**Minimum direct gap of ScAlIn2N4 (P2/m) as a function of biaxial strain in the (001) plane**

For ScAlIn2N4 (P2/m), the minimum direct gap is to be brought to 2.123 eV within 0.030 eV by choosing the biaxial strain in the (001) plane. Runs use GLLB-SC in GPAW. Before these calculations, each structure was relaxed using PBE. Calculations are limited to -2, -1, 0, +1 and +2 %.

The first run, at 0 %, gives 2.315 eV. The value is above the target. With only one run the direction is unclear, so −1 % is tried next, giving 2.443 eV.

Wrong direction. The next run is at +2 %, on the other side, and gives 1.927 eV. On a linear estimate the target lies at about +0.9 %. The nearest setting that can be used is +1 %. It gives 2.114 eV. This lies close enough to the target of 2.123 eV, and the search stops after four runs.